The aim here is a density of 3.761 g/cm³ for CsRbSn2Cl6 (P4/mmm), to within 0.020 g/cm³, by adjusting the pressure. Each trial is a calculation with PBEsol in VASP 6.6.1. The calculations can only be carried out at a fixed set of settings, namely 0, 1, 2, 3 and 4 GPa.

We begin at 0 GPa, which gives 3.342 g/cm³.

It is known that pressure raises the density. Because the result obtained so far is too low, the next run uses 1 GPa, and it yields 3.465 g/cm³.

A straight line through the last two runs reaches the target at about 3.4 GPa. The nearest available setting is 3 GPa, which gives 3.674 g/cm³.

Drawing a straight line through the two most recent results points to about 3.8 GPa. We take the closest setting, 4 GPa, and get 3.766 g/cm³.

The value now falls within the accepted range around the target, so the search is complete after four runs.